## Strain normal to the plane of Ti3SiO8 (C2/m) as a function of biaxial strain in the (001) plane

Sought: the biaxial strain in the (001) plane that gives Ti3SiO8 (C2/m) a strain normal to the plane of -1.3 %, within 0.2 %. All runs were made with PBEsol in VASP. No settings other than -2, -1, +1 and +2 % were considered in the calculations.

At +2 %, the first run yields -2.3 %.

The next run used -1 %, which gave 1.2 %. This setting was chosen on the side indicated by physics, since a crystal that is stretched in a plane usually gets thinner across it and the preceding value was too low.

A linear estimate through the last two results gives about +1.1 %. The closest available setting, +1 %, is used next and yields -1.2 %.

The target -1.3 % is thereby reached within the tolerance, and no further runs were made.

For reference, all runs are collected below in the order in which they were performed.

```
strain (%),normal strain (%)
2,-2.3
-1,1.2
1,-1.2
```